### Setting share of Ti replaced by Ni to reach a chosen lattice parameter a in Ti (fcc)

The lattice parameter a of Ti (fcc) is to be brought to 3.50 Å, within 0.03 Å, by adjusting the share of Ti replaced by Ni. All runs use PET-OMat-S in UPET. Results can be obtained at 0, 25, 75 and 100 %. Intermediate or additional settings are not available.

At 25 %, the initial calculation yields 3.95 Å. A second run is needed to find the direction, the first value being too high. It is made at 75 % and gives 3.60 Å. On a linear estimate from the last two runs, about 89 % is required. The run at 100 %, closest to this, gives 3.51 Å. This lies within the tolerance, and the search ends here.